## A search among crystals of four elements for a specified estimated Vickers hardness

Which of 11 crystals of four elements has an estimated Vickers hardness of 5.7 GPa, within 0.1 GPa? The estimated Vickers hardness is calculated for one candidate at a time with PBEsol in VASP. The formation energy of each candidate is known from earlier calculations and is listed below.

| candidate | structure | formation energy (eV/atom) |
|---|---|---|
| Al4SbAs2P | Pm | -0.3537 |
| Al4GaInAs6 | C222 | -0.3674 |
| Ga2InSb2P | I-4m2 | -0.1038 |
| AlGa2InP4 | I-42m | -0.3854 |
| Ga2In3As2P3 | R3m | -0.2255 |
| Al3GaAs2P2 | Pm | -0.4518 |
| AlIn3Sb2As2 | C2 | -0.1578 |
| Al2InSbP2 | I-4m2 | -0.2545 |
| Al4SbAs2P | P3m1 | -0.3395 |
| GaIn2As2P | P-4m2 | -0.2207 |
| In3AsPN | Imm2 | 0.0009 |

Previous calculations on crystals of four elements show that a lower estimated Vickers hardness is mostly found together with a higher formation energy. The next candidate is chosen with this in mind.

1. Calculation begins with Al2InSbP2, which gives 5.3 GPa.
2. Since the value falls short of the target, the next candidate has a lower formation energy. This is Al4SbAs2P (P3m1) (-0.3395 eV/atom), which yields 5.4 GPa.
3. Being too low, the last result points to a lower formation energy. AlGa2InP4, with -0.3854 eV/atom, is calculated next and gives 6.8 GPa.
4. A linear estimate places the target at a formation energy of about -0.3493 eV/atom. The closest remaining choice, Al4SbAs2P (Pm) with -0.3537 eV/atom, returns 5.6 GPa.

This candidate satisfies the target within the tolerance, which completes the search after four runs.